The question addressed here is at which biaxial strain in the (0001) plane the density of Zn6Te3SeS2 (P31m) reaches 5.36 g/cm³, within 0.01 g/cm³. It is answered by PBEsol calculations in the unnamed code. The set of settings at which runs are possible is limited to -1.6, -0.8, 0, +0.8 and +1.6 %.

Starting at 0 %, the calculation returns 5.30 g/cm³.

The current value is too low. It is known that stretching a crystal usually lowers its density. The search therefore moves to -1.6 %, which yields 5.42 g/cm³.

From a linear estimate based on the last two runs, the target lies at about -0.80 %. The next run is therefore made at -0.8 %, the nearest available setting, and gives 5.36 g/cm³.

This value meets the target of 5.36 g/cm³ within the tolerance, and no further run is needed.